### Search for a wanted minimum direct gap among crystals that contain hafnium

Among 9 crystals that contain hafnium, the task is to find one with a minimum direct gap of 1.237 eV, within 0.200 eV. The minimum direct gap is calculated with PBEsol in GPAW 26.7.0, one candidate at a time. Earlier calculations give the mean nearest-neighbour distance of each candidate, as listed below.

```
candidate,structure,mean nearest-neighbour distance (Å)
ZrHf3O8,P2/m,2.087
HfCu2WO6,R-3,1.960
ZrHfTiSiSe8,I-4,2.448
HfSi3O8,Fmm2,1.651
HfTiS4,I4_1/amd,2.274
HfSiO4,Imm2,1.709
MgHf2ZnO6,R3,2.039
BaHfS3,I4/mcm,2.631
SrHfO3,I4/mcm,2.178
```

In earlier results for crystals that contain hafnium, the mean nearest-neighbour distance and the minimum direct gap mostly move in opposite directions, so that a larger mean nearest-neighbour distance tends to mean a smaller minimum direct gap. The candidates are picked with this in mind.

A first calculation for HfSi3O8 gives a minimum direct gap of 4.971 eV.

The result is above the target. We therefore move to a crystal with a larger mean nearest-neighbour distance, namely HfTiS4 (2.274 Å), which gives 1.232 eV.

The result lies within the tolerance, which makes this the crystal the search set out to find.